Which of 10 crystals of space group P2_1/m had an effective electron mass of 0.30 mₑ, within 0.01 mₑ? We calculated one candidate after another with PBEsol in VASP.

From earlier calculations, the candidates had the following values of minimum direct gap:

```json
[
  {"candidate": "LaAlO3", "minimum direct gap (eV)": 4.3},
  {"candidate": "AlBiS3", "minimum direct gap (eV)": 1.4},
  {"candidate": "HfGe2N4", "minimum direct gap (eV)": 1.8},
  {"candidate": "Ag3SnP7", "minimum direct gap (eV)": 0.6},
  {"candidate": "BaSrI2F2", "minimum direct gap (eV)": 4.0},
  {"candidate": "LuScO3", "minimum direct gap (eV)": 4.1},
  {"candidate": "Li2SiSnCO7", "minimum direct gap (eV)": 3.3},
  {"candidate": "Na2SiSnCO7", "minimum direct gap (eV)": 3.2},
  {"candidate": "Si2SnN4", "minimum direct gap (eV)": 2.3},
  {"candidate": "K2SiSnCO7", "minimum direct gap (eV)": 3.3}
]
```

For crystals of space group P2_1/m, a larger minimum direct gap had mostly come with a larger effective electron mass in earlier results, so the search followed that trend.

We started with Si2SnN4, which gave 0.40 mₑ.

This was too high, so the next candidate had a smaller minimum direct gap: HfGe2N4, at 1.8 eV. It gave 0.39 mₑ.

Since the result was too high, we chose AlBiS3, with a smaller minimum direct gap of 1.4 eV. It gave 0.42 mₑ.

The step to AlBiS3 led away from the target, against expectation, so the minimum direct gap did not tell the whole story. The search continued. To bring the value down, we picked Ag3SnP7, with a smaller minimum direct gap of 0.6 eV, and obtained 0.31 mₑ.

After four runs, Ag3SnP7 gave 0.31 mₑ and met the target.